## Number of layers as a means of setting the minimum direct gap of WS2 (R3m)

Using VASP 6.6.1 with PBE+D3(BJ), we determine the number of layers at which the minimum direct gap of WS2 (R3m) comes to 1.84 eV, allowing a tolerance of 0.01 eV. Runs are limited to 1, 2, 3 and 4 layers, and no intermediate settings are available.

A first calculation is made at 4 layers and gives 1.69 eV. At the extreme setting used first, the value was too low. Settings on one side are therefore the only ones left, and 2 layers was tried next. It gave 1.84 eV. With this, the target of 1.84 eV is met within the tolerance, and the search stops here.